This brief searches 12 single layers for one whose electron affinity is 4.264 eV, to within 0.090 eV. Each candidate is calculated in turn with r2SCAN+rVV10, using VASP. These calculations start from structures that had already been relaxed with PBE.

The band gap of each candidate is known from earlier calculations and is listed below.

| candidate | band gap (eV) |
|---|---|
| Bi2S3 | 1.370 |
| Mo3Se4S2 | 1.613 |
| BiSbTe2Se | 0.896 |
| V2Sn3O8 | 2.375 |
| ZrHfSnSe6 | 0.412 |
| LiAlBr4 | 3.784 |
| Sc2Te3 | 0.912 |
| ZrHfTiSe6 | 0.422 |
| Sb2Te3 | 0.912 |
| Ge4Te3Se | 0.939 |
| WMoS4 | 1.831 |
| WMoO4 | 1.206 |

The choice here is guided by earlier results for single layers: a larger band gap mostly comes with a smaller electron affinity.

The search begins with ZrHfSnSe6. Its electron affinity is 5.770 eV. The result lies above the target. The next candidate therefore has a larger band gap: WMoS4, at 1.831 eV, which gives 4.221 eV. That matches the target of 4.264 eV, so this is the crystal that was sought.